At what pressure does the mean nearest-neighbour distance of Ta2Co3Mo3 (Amm2) reach 2.5470 Å, within 0.0010 Å? Calculations with PET-OMat-S in UPET answer the question. Runs were possible at a fixed set of values, namely 0, 2.5, 5, 7.5 and 10 GPa.

The first run, at 0 GPa, gives 2.5670 Å.

The value stands too high at this point. Because pressure usually brings the atoms closer together, the right move is clear. The search goes to 5 GPa. There it finds 2.5534 Å.

The last two runs define a straight line. It hits the target at roughly 7.4 GPa. At 7.5 GPa, the nearest setting, the value is 2.5472 Å.

This result is close enough to the target of 2.5470 Å. The search is over after three runs.

Here are all the runs, in the order they were carried out.

```
pressure (GPa),mean nearest-neighbour distance (Å)
0,2.5670
5,2.5534
7.5,2.5472
```